Among 9 crystals of space group I4/mmm, one with a transverse speed of sound of 3.8 km/s, within 0.1 km/s, is sought. Calculations with PET-OMat-S in UPET 0.3.1 are run one candidate at a time.

For each candidate, earlier calculations provide the mean nearest-neighbour distance. These values are given in the table.

| candidate | mean nearest-neighbour distance (Å) |
|---|---|
| NiCuSn | 2.562 |
| MnNi2Cu2 | 2.501 |
| TiW2 | 2.725 |
| Ni2Cu2Ru | 2.496 |
| Ni8W | 2.508 |
| Hf3C2N | 2.294 |
| Cr2Ga | 2.472 |
| Sc4InN5 | 2.242 |
| Al2Ni5Pd | 2.545 |

For crystals of space group I4/mmm, earlier results link the mean nearest-neighbour distance and the transverse speed of sound. A larger mean nearest-neighbour distance mostly means a lower transverse speed of sound. The choice of candidates follows this rule. For MnNi2Cu2, the first candidate, the calculated transverse speed of sound is 2.7 km/s. Too low. A crystal with a smaller mean nearest-neighbour distance is next. Hf3C2N has 2.294 Å and gives 3.7 km/s. The value fits the target within the tolerance. The search ends after two runs.